### Dependence of the mean nearest-neighbour distance of CdSe (wurtzite) on biaxial strain in the (10-10) plane

Aim: to find the biaxial strain in the (10-10) plane at which the mean nearest-neighbour distance of CdSe (wurtzite) reaches 2.6470 Å, within 0.0010 Å. Method: r2SCAN calculations in the unnamed plane-wave code. The protocol allows calculations at -2, -1, 0, +1 and +2 % and at no intermediate or further settings.

First setting: +2 %. Result: 2.6623 Å. The current result is too high. It is known that stretching a crystal usually moves its atoms apart, so the search moves to +1 %, where the value is 2.6587 Å. A straight line through the last two runs reaches the target at about -2.3 %. The nearest available setting is -2 %, which gives 2.6400 Å. On a linear estimate the target lies at about -0.9 %. Of the settings available, -1 % is nearest. It gives 2.6472 Å. The result agrees with the target of 2.6470 Å to within the tolerance, so the search is complete after four runs.